## Among crystals of four elements, a crystal with the wanted minimum direct gap

We are looking among 12 crystals of four elements for one with a minimum direct gap of 5.335 eV, to within 0.200 eV. Each candidate is calculated separately with PBE0 in VASP. The crystal structures were relaxed beforehand with PBEsol, not with the method used for these values. The candidates and their known mean atomic mass are listed in the table below.

```
candidate   structure  mean atomic mass (u)
AlGa4SbAs4      I-4m2                  72.7
AlGa2InO6       P-3m1                  37.7
NaCNO             R3m                  16.3
MgPb2SeS2       P-3m1                  97.0
ScGaB2N4           Cm                  24.0
Sr2LaTaO6         R-3                  59.1
NaCSN             R3m                  20.3
ScGaCu2O4       P-3m1                  38.2
Na2NbPO6          R32                  26.6
ScAlSi2O7          C2                  21.8
ScAlGa2O6          R3                  30.7
ScZnInO4          R3m                  41.3
```

To pick candidates we lean on earlier results for crystals of four elements: those with a higher mean atomic mass mostly have a smaller minimum direct gap.

The first candidate is ScAlSi2O7. Its minimum direct gap comes out as 7.483 eV. The result is above the target. We move to a higher mean atomic mass and pick Sr2LaTaO6 (59.1 u), which gives 6.206 eV. To bring the value down we choose a higher mean atomic mass: AlGa4SbAs4 has 72.7 u and gives 1.834 eV. End of search, three runs in total. To reach 5.335 eV, the crystal would need a mean atomic mass between 59.1 u and 72.7 u, as both the results and the search rule indicate. None of the remaining untried candidates lies there. The closest value we obtained was 6.206 eV, for Sr2LaTaO6.